## Setting the mean nearest-neighbour distance of Ta2Cd2O7 (Fd-3m) by adjustment of the biaxial strain in the (001) plane

Calculations with the chgnet package, using CHGNet 0.3.0, are employed to determine the biaxial strain in the (001) plane at which the mean nearest-neighbour distance of Ta2Cd2O7 (Fd-3m) equals 2.045 Å to within 0.002 Å. Calculations are, however, available only at -3, -1.5, 0, +1.5 and +3 %, so the answer must be drawn from these settings alone.

Starting at 0 %, one obtains 2.065 Å.

-3 % is the setting taken next. The reasoning is straightforward: the value is at present too high, and stretching a crystal usually moves its atoms apart. At -3 % the calculation gives 2.044 Å.

With the target met to within the tolerance, nothing further is required.

An interpolation between the calculated points puts the exact value of 2.045 Å at roughly -2.86 %.